This search fixes the biaxial strain in the (0001) plane for which MoP (WC type) reaches a density of 7.317 g/cm³, give or take 0.010 g/cm³. Calculations: PBE, GPAW. The setup allows runs at -2.4, -1.6, -0.8 and 0 % and at no other settings.

Starting point 0 %. Result: 7.240 g/cm³. The current value is too low. Because stretching a crystal usually lowers its density, the search continues with -1.6 % and gets 7.402 g/cm³. A straight line through the last two runs reaches the target at about -0.76 %. The nearest available setting is -0.8 %, and it gives 7.321 g/cm³. The result falls within the tolerance, and the search ends.